Which biaxial strain in the (0001) plane gives Zn5Hg3S8 (P3m1) the wanted volume per atom

Question: at which biaxial strain in the (0001) plane does the volume per atom of Zn5Hg3S8 (P3m1) reach 21.9 Å³, within 0.1 Å³? Calculations with AM05 in SIESTA answer it. Runs are available only at 0, +1, +2 and +3 %.

Starting at +3 % gives 22.7 Å³.

So far the value is too high. The search moves to +2 % because stretching a crystal usually gives it more volume. Result: 22.4 Å³.

By a straight line through the last two results, the target lies near +0.3 %. So the next run is at 0 %. It gives 21.9 Å³.

That is close enough to 21.9 Å³. Search done after three runs.